Task: among 14 crystals of the CsCl type, locate one whose density lies within 0.300 g/cm³ of 14.729 g/cm³. Each candidate gets its own OFR2 calculation in VASP.

Each candidate comes with a known mean atomic mass, as follows:

| candidate | mean atomic mass (u) |
|---|---|
| VCu | 57.24 |
| WMo | 139.90 |
| VPt | 123.01 |
| CuPd | 84.98 |
| AuSn | 157.84 |
| VRh | 76.93 |
| GaCo | 64.33 |
| CuAg | 85.71 |
| InAu | 155.89 |
| VRu | 76.01 |
| CuAu | 130.26 |
| AlRu | 64.03 |
| MnFe | 55.39 |
| FeCo | 57.39 |

The choice follows a trend from earlier results: in crystals of the CsCl type, the mean atomic mass and density mostly rise together, so a higher mean atomic mass points to a higher density.

First candidate: GaCo. Its density comes out at 9.412 g/cm³.

We need a higher value and turn to WMo, with a higher mean atomic mass of 139.90 u. It returns 14.894 g/cm³.

That settles it. This crystal is the one sought, found after two runs.